We seek the biaxial strain in the (0001) plane at which NaNbO3 (R-3) has a mean nearest-neighbour distance of 1.9689 Å, to within 0.0010 Å. The answer comes from r2SCAN calculations run in the unnamed code. No settings other than -2, -1, 0, +1 and +2 % can be run.

Starting at -1 %, the calculation returns 1.9758 Å. Because stretching a crystal usually moves its atoms apart, the search can respond to a value that is too high in a definite way. It continues with -2 %. That run gives 1.9687 Å. With this value the target is reached within the tolerance. The search is complete.